## Searching crystals of space group Amm2 for a chosen maximum zone-centre phonon frequency without LO shift

Which of 14 crystals of space group Amm2 has a maximum zone-centre phonon frequency without LO shift of 213.1 cm⁻¹, within 40.0 cm⁻¹? We calculate the maximum zone-centre phonon frequency without LO shift for one candidate at a time with SevenNet-l3i5 in SevenNet. The mean atomic mass of every candidate is known in advance. It is listed below.

```json
[
  {"candidate": "BaCaSn2O6", "mean atomic mass (u)": 51},
  {"candidate": "Sr2ZrTiO6", "mean atomic mass (u)": 41},
  {"candidate": "CsB3C5", "mean atomic mass (u)": 25},
  {"candidate": "RbB3C5", "mean atomic mass (u)": 20},
  {"candidate": "LaTaPb2O6", "mean atomic mass (u)": 83},
  {"candidate": "KB3C5", "mean atomic mass (u)": 15},
  {"candidate": "MnCu7As4", "mean atomic mass (u)": 67},
  {"candidate": "Li4Fe3MoP4", "mean atomic mass (u)": 35},
  {"candidate": "Ta2MoCN2", "mean atomic mass (u)": 83},
  {"candidate": "CaTi2PbTeO5", "mean atomic mass (u)": 55},
  {"candidate": "ZrHf3N2", "mean atomic mass (u)": 109},
  {"candidate": "Al4SbAs3", "mean atomic mass (u)": 57},
  {"candidate": "MnCoB2", "mean atomic mass (u)": 34},
  {"candidate": "Zn3CdS4", "mean atomic mass (u)": 55}
]
```

A guide for crystals of space group Amm2: when the mean atomic mass is higher, the maximum zone-centre phonon frequency without LO shift is mostly lower. Earlier results show this. We start with MnCoB2, which gives 672.9 cm⁻¹. This lies above the target. We move to a higher mean atomic mass and pick MnCu7As4 (67 u). It gives 220.9 cm⁻¹. MnCu7As4 gives 220.9 cm⁻¹ and so meets the target. That took two runs.